Goal of this workflow: among 10 crystals that contain tungsten, find one whose Debye temperature is within 6.0 K of 331.9 K. The candidates are calculated one at a time in UPET 0.3.1 at the PET-OMat-S level.

From earlier calculations, the volume per atom of every candidate is already known:

\begin{tabular}{lrr}
\hline
candidate & structure & volume per atom (Å³) \\
\hline
TiWMoC2 & R3m & 11.83 \\
NbCo4W & P-6m2 & 12.36 \\
IrRu5WMo & Amm2 & 14.34 \\
ZrTiW2Si4 & Pmm2 & 15.80 \\
TiWC & Pna2\_1 & 12.64 \\
ZrAl2W3C2 & P3m1 & 14.28 \\
Cu3W4 & Fmm2 & 14.54 \\
Nb3W2Mo2 & Fmm2 & 16.92 \\
HfW5N6 & P-6m2 & 10.47 \\
Ta2WMo2 & Fmmm & 16.78 \\
\hline
\end{tabular}

The search draws on a trend seen in earlier results for crystals that contain tungsten: a larger volume per atom mostly comes with a lower Debye temperature.

To begin, we calculate IrRu5WMo and obtain 429.3 K. We need to come down, so we try Nb3W2Mo2, whose volume per atom of 16.92 Å³ is larger. The calculation gives 328.0 K. The result lies within the tolerance, which makes this crystal the answer.